Our goal is a minimum direct gap of 0.793 eV, within 0.100 eV, among 13 crystals that contain sulfur. We compute the minimum direct gap of one candidate after another with HSE03 in VASP. All structures here are relaxed beforehand with PBE.

The mean atomic mass is known for all candidates. The table collects it.

| candidate | structure | mean atomic mass (u) |
|---|---|---|
| Li2S | antifluorite | 15.31 |
| Pb3SeS2 | C2/m | 127.45 |
| NaBiS2 | Fdd2 | 74.02 |
| GePb3S4 | P4/mmm | 102.81 |
| MgHgS2 | P3m1 | 72.25 |
| GeSnS2 | Cm | 63.86 |
| Sc2CS | P3m1 | 33.50 |
| Mg2SeS | P3m1 | 39.91 |
| Y2SO2 | P-3m1 | 48.37 |
| LaAgSO | I-4m2 | 73.71 |
| Cd4Pb2TeS5 | P3m1 | 96.00 |
| TiS2 | Pca2_1 | 37.33 |
| Cd3TeS2 | I-4m2 | 88.16 |

The choice follows a trend seen in earlier results for crystals that contain sulfur. Those with a higher mean atomic mass mostly have a smaller minimum direct gap.

1. We begin the search with Mg2SeS and obtain 3.541 eV.
2. Too high. A higher mean atomic mass should help, so we try Cd4Pb2TeS5 (96.00 u) and get 1.677 eV.
3. The last two results, on a straight line, place the target at a mean atomic mass near 122.60 u. Pb3SeS2 lies closest with 127.45 u and gives 0.795 eV.

The result lies within the tolerance of the target, which makes this the crystal we seek.